Screening crystals of space group Immm for a given volume per atom

The goal is a crystal with a volume per atom of 11.4 Å³. A deviation of up to 0.4 Å³ is accepted. There are 11 crystals of space group Immm to choose from. We calculate them one by one with r2SCAN in the unnamed plane-wave code. We already know the mean atomic mass of every candidate. The values are listed here.

| candidate | mean atomic mass (u) |
|---|---|
| Ti2CrN3 | 31.6 |
| NaC | 17.5 |
| GeSn3O8 | 46.4 |
| In5Fe6Pb | 93.0 |
| ZrSiGe2O8 | 32.7 |
| La5As4P | 102.5 |
| Li2Ag2SO | 46.3 |
| InNiAu2Sn2 | 134.1 |
| Sc3RuC4 | 35.5 |
| NaLiCu2O2 | 31.5 |
| Hf3PbO8 | 72.6 |

Earlier work on crystals of space group Immm shows a trend. A higher mean atomic mass mostly comes with a larger volume per atom. The next candidate is chosen with this in mind.

We start with ZrSiGe2O8. The calculated volume per atom is 9.8 Å³.

The result is too low. We turn to a higher mean atomic mass and choose Li2Ag2SO (46.3 u). It yields 17.1 Å³.

The last two results define a straight line. It meets the target at a mean atomic mass of about 35.7 u. Sc3RuC4, at 35.5 u, is nearest among those left. It yields 11.5 Å³.

This is the crystal that was sought.